One at a time, 9 films that contain gallium are calculated with PBEsol in VASP 6.6.1 until one shows a band gap of 2.209 eV, within 0.040 eV. Earlier calculations provide the mean nearest-neighbour distance for every candidate, as collected in the following table.

| candidate | crystal structure | film | mean nearest-neighbour distance (Å) |
|---|---|---|---|
| AlGaAsP(010) | Pmc2_1 | 20.4 Å | 2.380 |
| Ga5As3N2(110) | – | 10 Å, N at the surface | 2.183 |
| AlGaAsN(11-20) | R3m | 3.5 Å | 1.967 |
| GaInBiSb(11-20) | R3m | 6.8 Å | 2.739 |
| GaIn2P3(100) | I-4m2 | 8.1 Å | 2.436 |
| Lu2MgGa(110) | Heusler | 10.0 Å | 3.012 |
| TiGaSb(100) | Fdd2 | 6.6 Å | 2.667 |
| Al2Ga2InP5(100) | I-4m2 | 7.8 Å | 2.357 |
| Ga3InSbAs3(010) | Cm | 6.3 Å | 2.498 |

Since earlier results for films that contain gallium show a larger mean nearest-neighbour distance mostly going with a smaller band gap, the candidates are chosen accordingly.

For Ga5As3N2(110), the first candidate, the result is 0.000 eV. That is too low, so a crystal with a smaller mean nearest-neighbour distance comes next: AlGaAsN(11-20), whose mean nearest-neighbour distance is 1.967 Å. It gives 2.201 eV. The crystal thus meets the target within the tolerance, and the search ended.